## A search among crystals of space group C2/m for a given transverse speed of sound

The aim is to find, among 13 crystals of space group C2/m, one whose transverse speed of sound is 6.361 km/s within 0.090 km/s. Candidates are done one at a time, with PET-OMat-S in UPET.

Earlier calculations give the mean nearest-neighbour distance for each candidate. They are listed below.

```json
[
  {"candidate": "Ni3Cu4", "mean nearest-neighbour distance (Å)": 2.49},
  {"candidate": "MnCoNi2", "mean nearest-neighbour distance (Å)": 2.48},
  {"candidate": "Co7Rh", "mean nearest-neighbour distance (Å)": 2.48},
  {"candidate": "NaLiGa8", "mean nearest-neighbour distance (Å)": 2.69},
  {"candidate": "FeMoB8", "mean nearest-neighbour distance (Å)": 1.82},
  {"candidate": "Al2CoRh", "mean nearest-neighbour distance (Å)": 2.52},
  {"candidate": "Ta2NbC3", "mean nearest-neighbour distance (Å)": 2.23},
  {"candidate": "In2NiCu", "mean nearest-neighbour distance (Å)": 2.63},
  {"candidate": "NaLiCo2O4", "mean nearest-neighbour distance (Å)": 2.00},
  {"candidate": "CoIr2Ru3", "mean nearest-neighbour distance (Å)": 2.63},
  {"candidate": "ZnCuS2", "mean nearest-neighbour distance (Å)": 2.33},
  {"candidate": "Ba2SrCaLi4Bi4", "mean nearest-neighbour distance (Å)": 3.09},
  {"candidate": "Na3Li2Cl5", "mean nearest-neighbour distance (Å)": 2.68}
]
```

For crystals of space group C2/m, earlier results link mean nearest-neighbour distance and transverse speed of sound. A larger mean nearest-neighbour distance usually comes with a lower transverse speed of sound. The next candidate is chosen on this basis.

1. The search starts with ZnCuS2. The result is 2.098 km/s.
2. This is below the target. A candidate with a smaller mean nearest-neighbour distance is needed, and FeMoB8 (1.82 Å) is chosen. It gives 6.330 km/s.

Its value meets the target of 6.361 km/s. This is the crystal that was looked for.